## Finding the strain along [0001] under uniaxial stress that gives Li2TaNbO6 (R3) a chosen volume per atom

For Li2TaNbO6 (R3), I searched for the strain along [0001] under uniaxial stress that gives a volume per atom of 10.763 Å³ within 0.008 Å³, using calculations with PBE in VASP. Runs were possible only at -1.6, -0.8, 0, +0.8 and +1.6 %, so I had to choose from these values.

My first run, at 0 %, gave 10.849 Å³. The value so far was too high. Since stretching a crystal usually gives it more volume, I moved to -1.6 %, which gave 10.768 Å³. Since this lies within the tolerance, I took it as the final result and stopped.